The question is at which share of Se replaced by S the band gap of MgZnCd4Se6 (Pm) comes to 0.80 eV, within 0.01 eV. It is settled by LDA calculations run in VASP. We can run at 0, 16.7, 50, 83.3 and 100 %, nothing in between.

Starting at 0 %: 0.77 eV. 50 % comes next, because the first run, made at an extreme setting, gave too low a value and left settings on one side only. Result: 0.97 eV. Target bracketed by 0 % and 50 %. Next run at 16.7 %, between them: 0.80 eV. The search ends with this run, as the result lies within the tolerance.

Table of these runs, chronological:

| share replaced (%) | band gap (eV) |
|---|---|
| 0 | 0.77 |
| 50 | 0.97 |
| 16.7 | 0.80 |